## Sifting through crystals of two elements in pursuit of a given density

Calculations with PBE in the unnamed plane-wave code, made one candidate at a time, are used to find which of 12 crystals of two elements reaches a density of 4.82 g/cm³, within 0.30 g/cm³.

Each candidate comes with a known mean atomic mass, listed here:

```
candidate	mean atomic mass (u)
BeS3 (Fm-3m)	26.3
Hf2Nb (cubic Laves)	150.0
Be3Cd (Cu3Au type)	34.9
SnO2 (Cmm2)	50.2
Be2F (P-42_1m)	12.3
Hf2Sb3 (Pm-3m)	144.5
Ta3I2 (R-3c)	159.3
Ag2Ru (antifluorite)	105.6
MgRe3 (Fm-3m)	145.7
Al4Ni (R-3c)	33.3
Ru3Mo2 (P6_3/mmc)	99.0
WB12 (Fm-3m)	24.1
```

Among crystals of two elements, a higher mean atomic mass has usually gone hand in hand with a higher density. That pattern steers the search.

For Al4Ni, the first crystal calculated, the density is 3.52 g/cm³.

The last result is too low. Going to a higher mean atomic mass means SnO2, with 50.2 u, and its result is 6.63 g/cm³.

From the last two results, the linear estimate is a mean atomic mass of about 40.4 u. Be3Cd comes nearest among those not yet tried, with 34.9 u, and gives 5.01 g/cm³.

This crystal is the one the search set out to find.